Among 13 crystals that contain cobalt, one with a longitudinal speed of sound of 5.79 km/s (within 0.08 km/s) is sought. Candidates are calculated one after the other with PET-OMat-S in UPET. Values of volume per atom known from earlier calculations are listed below for each candidate:

```
candidate      structure  volume per atom (Å³)
LaMg2Co9            R-3m                 13.89
Mg5Co9P7             P-6                 12.56
MnFeCo3Pd3          P4mm                 13.10
TiAlCoNi            Pmmm                 12.64
Co6PtRh4Ir            P1                 12.85
MnCoNi2Pd2Pt2       Pmmm                 13.64
Co2Ni2Si3Ge           Pm                 12.31
MnCoPt6           P4/mmm                 14.90
AlCo5Ag6            P3m1                 14.87
Nb2MnCo3        P6_3/mmc                 12.86
Co7Rh               C2/m                 11.40
VCo4Mo              C2/m                 11.73
Mn2CoCuGeSn        P-6m2                 14.16
```

The choice was guided by a trend seen in earlier results for crystals that contain cobalt: a larger volume per atom mostly comes with a lower longitudinal speed of sound.

The first candidate is Co2Ni2Si3Ge, for which a longitudinal speed of sound of 6.25 km/s is obtained. Too high a value is obtained, so the search moves to a larger volume per atom. Nb2MnCo3, at 12.86 Å³, gives 6.05 km/s. A linear estimate from the last two results places the target near a volume per atom of 13.57 Å³. The closest remaining candidate is MnCoNi2Pd2Pt2, at 13.64 Å³, which gives 4.62 km/s. Taking the last two results as a straight line, the target corresponds to a volume per atom of roughly 13.00 Å³. MnFeCo3Pd3 (13.10 Å³) is the nearest remaining candidate, and 4.85 km/s is obtained for it. No crystal meeting the criterion was identified in four runs. The required volume per atom is estimated to lie between 12.86 Å³ and 13.10 Å³, judging from the results obtained and the rule followed in the search. None of the candidates not yet computed has a value in that range. The best result was recorded for Nb2MnCo3: 6.05 km/s.